## Finding a crystal with a chosen volume per atom among crystals of space group Pnnm

Among 8 crystals of space group Pnnm, I want one whose volume per atom is 12.11 Å³, within 0.20 Å³. I run LDA in VASP, one candidate after another. The mean atomic mass of each candidate is already known:

```
candidate  mean atomic mass (u)
CO2                          15
RuAs2                        84
RuSb2                       115
FeP2                         39
Pd2B                         75
FeS2                         40
Al2O3                        20
RuP2                         54
```

My choice follows earlier results for crystals of space group Pnnm, in which the volume per atom is mostly larger where the mean atomic mass is higher.

I begin with FeS2 and get a volume per atom of 12.71 Å³. That is above the target. Next is FeP2, with a lower mean atomic mass of 39 u. Result: 12.07 Å³. This is the crystal I was looking for.